This part of the data set records a search for the biaxial strain in the (010) plane that brings the density of Al8Cu3Ir (C222) to 5.522 g/cm³, to within 0.020 g/cm³, using calculations with r2SCAN in VASP 6.6.1. Calculations in this data set can be run only at -3, -1.5, 0, +1.5 and +3 %, and no intermediate settings are available.

A first calculation at 0 % returns 5.616 g/cm³.

The value so far was too high, and since stretching a crystal usually lowers its density, the search moved to +1.5 %, which gave 5.515 g/cm³. This meets the target of 5.522 g/cm³ within the tolerance, and the search stopped after two runs in total.